Target: net spin moment per atom of 0.6 μB, tolerance 0.1 μB. Candidates: 10 crystals of two elements. Method: r2SCAN+rVV10. Program: the unnamed code. Calculations are made one candidate at a time. The crystal structures were relaxed beforehand with PBE. Earlier calculations give the following values of density of states near the Fermi level for the candidates.

```
candidate  structure  DOS within 0.2 eV of the Fermi level (states/eV per atom)
Fe4Ni           I4/m                                                        0.6
CoRh         WC type                                                        0.8
Co9Cu           Amm2                                                        0.7
FeNi          P4/mmm                                                        0.6
Ni3Ir           R-3m                                                        1.2
Co9Ag           Amm2                                                        0.7
Ni2Cu         I4/mmm                                                        1.1
Co3Ge2         P-6m2                                                        0.9
Ni3Sb           R-3m                                                        0.9
Fe2O3           R-3c                                                        0.6
```

Among crystals of two elements, a higher density of states near the Fermi level has mostly gone with a smaller net spin moment per atom in earlier results. The next candidate is chosen on this basis.

1. Starting with Co9Cu, the calculation yields a net spin moment per atom of 1.6 μB.
2. Since the value exceeds the target, the search moves to a higher density of states near the Fermi level. Ni2Cu, at 1.1 states/eV per atom, gives 0.4 μB.
3. Since the value falls short of the target, the search moves to a lower density of states near the Fermi level. Co3Ge2, at 0.9 states/eV per atom, gives 0.6 μB.

This crystal is the one sought, and the search ends.